Among 10 crystals that contain lanthanum, one with an effective electron mass of 0.78 mₑ, within 0.05 mₑ, was sought. Candidates were calculated one after another with mBJ in VASP. Before these calculations, the structures were relaxed with PBE.

The table below records the minimum direct gap of each candidate, taken from earlier calculations.

| candidate | minimum direct gap (eV) |
|---|---|
| LaYSc2O6 (P-3m1) | 4.531 |
| LaYMgO4 (I4mm) | 4.245 |
| LaMgAlO4 (I4mm) | 3.965 |
| LaLuMgO4 (I4mm) | 4.397 |
| LaMgScO4 (I4mm) | 4.100 |
| LaLuNb2O8 (I-4) | 4.827 |
| KLaTi2O6 (Amm2) | 3.365 |
| La2SnPbO6 (R-3) | 3.799 |
| NaLaPb2O6 (I-42m) | 0.516 |
| NaLaSn2O6 (I-42m) | 3.299 |

For crystals that contain lanthanum, earlier results indicated that the effective electron mass was mostly larger when the minimum direct gap was larger. Candidates were picked on that basis.

1. First, NaLaSn2O6 was calculated. Its effective electron mass came out as 0.38 mₑ.
2. The result lay below the target. The next candidate, La2SnPbO6, had a larger minimum direct gap (3.799 eV) and gave 0.81 mₑ.

It matched 0.78 mₑ within the tolerance, which identified it as the crystal looked for. The search took two runs.